Aim: find the pressure at which the mean nearest-neighbour distance of MgZnSi2N4 (Pc) reaches 1.7915 Å, within 0.0020 Å. Calculations with r2SCAN+rVV10 in the unnamed plane-wave code answer this. Only the settings 0, 5, 10 and 20 GPa can be computed.

The first run, at 0 GPa, gives 1.8152 Å. The value is too high. We know that pressure usually brings the atoms closer together. So we move to 10 GPa. The result is 1.7912 Å. The result is close enough to the target. No further run is needed.